At which biaxial strain in the (0001) plane does the density of GeSn (R-3m) reach 5.29 g/cm³, within 0.01 g/cm³? I answer this with r2SCAN calculations in VASP 6.6.1. I can run calculations only at the following settings: 0, +1, +2 and +3 %.

Starting at 0 %, I get 5.45 g/cm³.

The value so far is too high. Since stretching a crystal usually lowers its density, I moved to +2 %, which gives 5.29 g/cm³.

With 5.29 g/cm³ at +2 %, the target of 5.29 g/cm³ is met, using two runs in all.